For Ir2RuW (Pmm2), the aim was to find the strain along [001] under uniaxial stress at which the Fermi velocity came to 4.96 ×10⁵ m/s, to within 0.01 ×10⁵ m/s. This was done by calculations with PBEsol, using VASP. Calculations could be performed at -1, 0, +1 and +2 %, and at these settings alone.

The value obtained in the first run, at 0 %, was 5.00 ×10⁵ m/s. The value was too high. Since one run alone did not indicate the direction, a second one followed at +2 %, giving 5.10 ×10⁵ m/s. By a linear estimate through the last two points, the target lay at about -0.8 %. At -1 %, the nearest setting that could be used, the result was 4.95 ×10⁵ m/s. Since the value was within the tolerance, the search concluded, having required three runs in all.